# Data on Hf5NbN6 (P-3m1): in-plane stress versus biaxial strain in the (0001) plane

At which biaxial strain in the (0001) plane does the in-plane stress of Hf5NbN6 (P-3m1) come to 2.6 GPa, within 0.5 GPa? The question was answered with PBE calculations carried out in VASP. Runs are available at -1, -0.5, +0.5 and +1 % and at no other settings, which means the setting in question can only be one of these.

Starting at -1 %, the calculation gives -4.8 GPa.

It is known that more stretching needs more tensile stress. With the current value too low, this pointed the search toward -0.5 %, and the run there gave -2.4 GPa.

Drawing a straight line through the two most recent points puts the target at roughly +0.54 %, and the run at +0.5 %, the nearest available setting, yields 2.3 GPa.

The result is within the tolerance of the target, which concludes the search.